# Searching crystals of three elements for a target electronic permittivity

An electronic permittivity of 9.34 is wanted, within 0.30. The candidates are 10 crystals of three elements. Each is calculated in turn, with PBEsol in the unnamed plane-wave code.

Earlier calculations give the following values of minimum direct gap for the candidates.

| candidate | minimum direct gap (eV) |
|---|---|
| BeSeO4 (I-4) | 4.6 |
| Li3TaO4 (Pmn2_1) | 5.5 |
| Ge3Se4O2 (P1) | 1.5 |
| PbTiO3 (R3m) | 2.3 |
| Zr3Ge3N8 (R-3m) | 1.5 |
| KTaO3 (Cmmm) | 2.8 |
| AlInP2 (Pmc2_1) | 1.6 |
| Si5GeN8 (I-4) | 3.8 |
| LuSc2F9 (Cmmm) | 5.6 |
| B4PN3 (P-43m) | 1.5 |

Earlier results are available for crystals of three elements. They show that those with a larger minimum direct gap mostly have a lower electronic permittivity, and the candidates are chosen accordingly.

For LuSc2F9, taken first, an electronic permittivity of 2.18 is found. The value is too low. The next candidate, Zr3Ge3N8, has a smaller minimum direct gap (1.5 eV). For it, 9.41 is obtained. The crystal sought has therefore been found.